The task: find the share of Ga replaced by In at which GaAs (zinc blende) has a bulk modulus of 57 GPa, give or take 1 GPa. Each trial is a PBE calculation run in VASP. For this exercise, a calculation can be done at 0, 25, 50, 75 and 100 %, but not in between or beyond these values.

Our first try is at 100 %, and it comes out at 49 GPa.
We began at one end of the range and got a value below the target. The search can only continue in one direction now. Trying 50 % gives 54 GPa.
A linear estimate from the last two runs puts the target at roughly 20 %. The nearest setting we can use is 25 %, which gives 57 GPa.
That is within the tolerance of the target, so no further runs are needed.

Here is the complete list of runs, in the order in which they were done.

| share replaced (%) | bulk modulus (GPa) |
|---|---|
| 100 | 49 |
| 50 | 54 |
| 25 | 57 |